The task in this exercise is to find the biaxial strain in the (001) plane that brings the minimum direct gap of PbTiO3 (P4mm) to 2.0 eV, to within 0.1 eV, using vdW-DF2 as implemented in SIESTA 5.4.2. These values were computed on structures relaxed beforehand with PBEsol. Calculations are available only at the following settings: -2, -1, 0, +1 and +2 %.

The first run, at 0 %, gives 2.4 eV. The value is too high, but one result does not show the direction. A second run at -1 % gives 2.7 eV. Next, a straight line through the two latest points suggests about +1.3 %. The nearest available choice, +1 %, yields 2.2 eV. From a linear estimate based on the last two results, the target lies near +1.8 %. At +2 %, the closest setting, the result is 2.0 eV. With this result inside the tolerance, the search ends after four runs.